# Which of the crystals that contain fluorine has the wanted band gap?

Which crystal has a band gap of 10.935 eV, within 0.200 eV? There are 10 crystals that contain fluorine to choose from. We calculate the band gap for one at a time, with mBJ in VASP 6.6.1. The structures used here come from an earlier relaxation with PBEsol.

The mean atomic mass is known in advance for each crystal. Here are the values.

| candidate | structure | mean atomic mass (u) |
|---|---|---|
| CsKMg2F6 | Fm-3m | 33 |
| K2MnF4 | I4/mmm | 30 |
| Na3LiF4 | Pm-3m | 19 |
| LiInH2F2 | R3m | 27 |
| Cs2NaBiF6 | P4/mmm | 61 |
| CsMgF3 | cubic perovskite | 43 |
| Rb2MgZnF6 | P4/mmm | 37 |
| Pb2OF5 | C2/m | 66 |
| CsNa3F4 | Pm-3m | 35 |
| CsKPdF6 | F-43m | 44 |

Earlier results for crystals that contain fluorine show that those with a higher mean atomic mass mostly have a smaller band gap. We use this to choose the next candidate.

The first candidate is CsMgF3. Its band gap comes out as 9.925 eV.

We are too low. A crystal with a lower mean atomic mass should help. Rb2MgZnF6 has 37 u and gives 7.331 eV.

For Rb2MgZnF6 the value moved the wrong way. The rule of thumb fails here. The mean atomic mass alone does not decide the result. We continue. We are too low. A crystal with a lower mean atomic mass should help. Na3LiF4 has 19 u and gives 10.967 eV.

This is the crystal sought. We found it after three runs.